**Solving for biaxial strain in the plane normal to [001] at a prescribed shortest interatomic distance of GaSb (zinc blende)**

For GaSb (zinc blende), which biaxial strain in the plane normal to [001] gives a shortest interatomic distance of 2.629 Å within 0.001 Å? Calculations with r2SCAN in the unnamed plane-wave code decide. Runs can be made only at -3, -2.5, -2, -1.5, -1, -0.5 and 0 %.

First run, at -1 %: 2.645 Å. The value is too high. Given that stretching a crystal usually moves its atoms apart, the appropriate next setting is -2 %. The run with -2 % gives 2.635 Å. The linear estimate is about -2.60 %, and the nearest setting available is -2.5 %. It gives 2.631 Å. The last step went the right way but not far enough, so -3 %, further on, is next. It gives 2.626 Å. The available settings do not reach 2.629 Å within the tolerance. The bracketing neighbours are -3 % and -2.5 %, and the closer of the two is -2.5 %, with 2.631 Å. Joining the two results by a straight line, the target corresponds to about -2.70 %.